The minimum direct gap of crystals of space group P-3m1 that contain selenium and the search for a target value

For a set of 11 crystals of space group P-3m1 that contain selenium, the task is to find one with a minimum direct gap of 3.78 eV, within 0.10 eV. Candidates are calculated one by one with HSE06 in VASP. The crystal structures had been relaxed with r2SCAN before these calculations. The mean atomic mass is already known for each candidate and is listed in the table below.

\begin{tabular}{lr}
\hline
candidate & mean atomic mass (u) \\
\hline
Pb3TeSe2 & 151.2 \\
Sr3SeS2 & 67.7 \\
Ca3SeS2 & 43.9 \\
SnPb2Se3 & 128.3 \\
Sr2CaSe3 & 75.4 \\
SrCa2Se3 & 67.4 \\
Ge2SnTe2Se & 99.7 \\
Ba3SeS2 & 92.5 \\
MgZn2Se3 & 65.3 \\
La2Se3 & 102.9 \\
Ca2MgSe3 & 56.9 \\
\hline
\end{tabular}

Earlier results for crystals of space group P-3m1 that contain selenium show that those with a higher mean atomic mass mostly have a smaller minimum direct gap. This was used to guide the choice of the next candidate. The first candidate is Ba3SeS2, and its minimum direct gap comes out as 3.18 eV. Too low, so a crystal with a lower mean atomic mass is tried: Sr2CaSe3, at 75.4 u, which gives 3.82 eV. This crystal is therefore the one the search was looking for.